Using PBE+D3(BJ) in the unnamed plane-wave code, we search for the pressure that gives Se (P3_221) a band gap of 0.405 eV, within a tolerance of 0.009 eV. Calculations can be done at 0, 0.5, 1 and 1.5 GPa and at no other settings.

At 1 GPa, the first result is 0.352 eV. The value is too low, and one run alone does not show the direction, so we add a run at 1.5 GPa. Result: 0.294 eV. The last two runs, joined by a straight line, point to roughly 0.54 GPa. We take 0.5 GPa, the nearest option, which gives 0.407 eV. So 0.5 GPa does it, with 0.407 eV. That took three runs.